# Finding the pressure that gives NaIO4 (I4_1/a) a target maximum zone-centre phonon frequency without LO shift

We look for the pressure at which NaIO4 (I4_1/a) has a maximum zone-centre phonon frequency without LO shift of 802.1 cm⁻¹, within 2.0 cm⁻¹, and run PBE calculations in VASP to find it. For this question, the data set offers runs at 0, 3, 6 and 12 GPa and nowhere else.

At 0 GPa, the first calculation yields 797.7 cm⁻¹. A value that is too low at the outermost setting leaves only one direction open. The search therefore tries 3 GPa next and obtains 806.6 cm⁻¹. No setting meets the target. The results at 0 GPa and 3 GPa, two neighbouring settings, bracket 802.1 cm⁻¹, but neither lies within the tolerance. The closest is 0 GPa, with 797.7 cm⁻¹, and a straight line between the two results reaches the target at about 1.5 GPa.